**How to set the thickness of a film with (11-20) faces so that InB3Sb2P2 (R3m) reaches a chosen mean nearest-neighbour distance**

To find the thickness of a film with (11-20) faces that brings the mean nearest-neighbour distance of InB3Sb2P2 (R3m) to 2.1223 Å (within 0.0009 Å), I ran a series of PET-OMat-S calculations with UPET 0.3.1. You can't pick an arbitrary value here. Runs are possible only at 3.7, 5.6, 7.4 and 9.3 Å.

I started at 5.6 Å, which gives 2.1173 Å.

Too low, but a single run doesn't show the trend. A second run at 7.4 Å gives 2.1221 Å.

The result is within the tolerance around the target, which ends the search after two runs.